Finding the thickness of a film with (10-10) faces that gives HgTe (wurtzite) a target band gap

At what thickness of a film with (10-10) faces does HgTe (wurtzite) reach a band gap of 0.73 eV, to within 0.04 eV? Calculations with PBEsol in GPAW can settle this. You can't pick an arbitrary value here. Runs are possible only at 4, 8, 12 and 16 Å.

Starting at 12 Å, the run gives 0.42 eV. Too low, but a single run doesn't show the trend. A second run at 4 Å gives 1.01 eV. With the target bracketed by 4 Å and 12 Å, the next step is 8 Å, which gives 0.70 eV. That is within the tolerance, so the search stops here.

Below is a summary of every calculation mentioned above, listed in the order it was done.

| thickness (Å) | band gap (eV) |
|---|---|
| 12 | 0.42 |
| 4 | 1.01 |
| 8 | 0.70 |